**Tuning the lattice parameter a of SiGe2Pb (P3m1) by pressure**

The aim is to find the pressure at which SiGe2Pb (P3m1) has a lattice parameter a of 4.165 Å to within 0.007 Å. Each run is a PBE calculation in GPAW. Only 0, 1.5, 3, 4.5 and 6 GPa can be used as settings for the runs.

The search begins at 6 GPa, with a result of 4.062 Å. The current value is too low. It is known that pressure usually shortens the lattice parameters. Accordingly, 3 GPa comes next and yields 4.125 Å. The last two runs, joined by a straight line, point to about 1.1 GPa. At 1.5 GPa, the nearest setting available, the result is 4.162 Å. The run at 1.5 GPa gives 4.162 Å, which is close enough to 4.165 Å. In total, three runs were needed.